Here we search 10 crystals that contain tin for a band gap of 1.848 eV, to within 0.100 eV. Each candidate is calculated in turn with LDA, using GPAW. Before these calculations, the crystal structures were relaxed with PBEsol.

Each candidate's mean atomic mass is already available. Here they are.

```
candidate	structure	mean atomic mass (u)
Ge3SnTe4	Pm	106
GeSnO4	C2	43
WGe2SnO8	Cmm2	48
SnSiO4	P-6m2	35
SnPbPF	Amm2	94
SiSnSe2S2	C2	61
Hf2GeSnO8	Cmmm	56
TiSnPb2O6	P4/mmm	68
Si2Sn	I-4m2	58
NiCu2Ag3Sn2	Amm2	93
```

The choice is guided by a trend seen earlier for crystals that contain tin: those with a higher mean atomic mass tend to have a smaller band gap.

First up is SiSnSe2S2, which gives 1.489 eV. Since the value falls short, we turn to Hf2GeSnO8, with a lower mean atomic mass of 56 u. The result is 1.867 eV. This crystal fits the target, and the search ends here.